**Adjusting the pressure to reach a required mean nearest-neighbour distance of SiGe5N8 (Pm)**

The aim is to find the pressure that brings the mean nearest-neighbour distance of SiGe5N8 (Pm) to 1.795 Å, with a tolerance of 0.002 Å. Runs were done with PBE in CP2K 2026.2. Runs can only be performed at the following settings: 0, 5, 10 and 20 GPa.

At 0 GPa, a value of 1.824 Å is obtained. The value so far is too high. Since pressure usually brings the atoms closer together, the next run uses 5 GPa, which gives 1.809 Å. A linear estimate from the last two runs puts the target at about 9.7 GPa. The closest setting available, 10 GPa, was used and gives 1.796 Å. The result is close enough to the target of 1.795 Å, and three runs were needed in total.